Finding the biaxial strain in the (100) plane that gives Ta2O5 (Cmmm) the minimum direct gap I want

Which biaxial strain in the (100) plane brings the minimum direct gap of Ta2O5 (Cmmm) to 3.964 eV, within 0.010 eV, can be answered with HSE06 calculations in VASP 6.6.1, and that is what was done here. The calculations can only be done at 0, +1.2, +2.4 and +3.6 %, not at values in between.

At 0 %, the first result is 4.212 eV. The first run used the setting at the very end of the range, and its result was too high, so the search continued with the settings on the only side left, beginning with +1.2 %. It gave 4.137 eV. A linear estimate from the last two results points to roughly +4.0 %. Running at +3.6 %, the nearest setting to that, gives 3.970 eV. The result is within the tolerance, which ends the search after three runs.